For Na2Se (antifluorite), the biaxial strain in the (001) plane is changed until the band gap is 1.84 eV, within 0.01 eV. All runs are done with PBEsol in VASP. Only the values 0, +1, +2 and +3 % can be sampled in the calculations.

At 0 %, the first run gives 2.01 eV. Run one used the outermost setting, and the value came out too high. The remaining settings are all on one side. The search moved to +2 %. This run gave 1.89 eV. From a straight line through the last two points, the target lies at about +2.8 %. The run at +3 % gives 1.84 eV. The value is within the tolerance. No further runs are needed. The search took three runs.